# Tuning the lattice parameter a of Fe (fcc) by share of Fe replaced by Co

Goal: find the share of Fe replaced by Co at which Fe (fcc) has a lattice parameter a of 3.5908 Å, within 0.0008 Å. We use OFR2 calculations in VASP. Values are available at 0, 3.7, 6.25 and 12.5 %. Other settings have no entries.

At 12.5 %, the first run gives 3.5729 Å. The first run used a setting at one end of the range. Its result was too low. Only settings on one side are left. The next run uses 6.25 % and gives 3.5832 Å.

By a straight line through the last two points, the target lies at about 1.6 %. Nearest setting: 0 %. Result: 3.5905 Å. This is close enough to 3.5908 Å. The search is complete.